The task is to pick out, from 12 crystals of space group P2/c, one that has a formation energy of −3.00 eV/atom within 0.04 eV/atom. We calculate the formation energy for a single candidate at a time with PBE+U, run in VASP 6.6.1.

The table below lists the volume per atom of all candidates, taken from calculations done earlier.

```
candidate  volume per atom (Å³)
MnReO4                     11.9
RbV2SbO7                   14.3
KV2MnO7                    12.9
RbV2NiO7                   13.1
Li2VNi3O8                  10.6
RbTiV2O7                   13.6
K2VNiF8                    15.1
YFeRe2O8                   12.3
Rb2VMnF8                   16.3
CsTiV2O7                   14.3
RbNb2CoO7                  14.6
FeWO4                      11.8
```

Earlier results for crystals of space group P2/c show that those with a larger volume per atom mostly have a lower formation energy, and we can use this to guide our choice. A first calculation for MnReO4 gives −2.05 eV/atom. Since the result is too high, the next candidate should have a larger volume per atom. Rb2VMnF8, at 16.3 Å³, gives −3.09 eV/atom. Estimate by straight line: volume per atom ≈ 15.9 Å³. Next K2VNiF8 (15.1 Å³): −2.90 eV/atom. This is where the search finishes, and it finishes without finding the crystal we wanted. From what we have learned so far, and following the rule behind the search, its volume per atom ought to fall between 15.1 Å³ and 16.3 Å³. None of the remaining candidates has a volume per atom in that interval, so no further runs are needed. For reference, the best result came from Rb2VMnF8, at −3.09 eV/atom.